## Share of S replaced by Se required for a target lattice parameter a in CdS (zinc blende)

This search finds the share of S replaced by Se for which CdS (zinc blende) reaches a lattice parameter a of 6.08 Å, with a tolerance of 0.01 Å. Runs use PET-OMAD-S in UPET. Permitted settings for the runs are 0, 25, 50, 75 and 100 %. Intermediate values are not available.

The search begins at 25 %, with a result of 5.89 Å. The result falls short of the target. A second run at 50 %, to find the direction, gives 5.95 Å. The trend is correct but the target is not reached. At 75 %: 6.02 Å. The last two runs, joined by a straight line, meet the target at roughly 96 %. The next run is at 100 %: 6.08 Å. The target is met within the tolerance, which ends the search.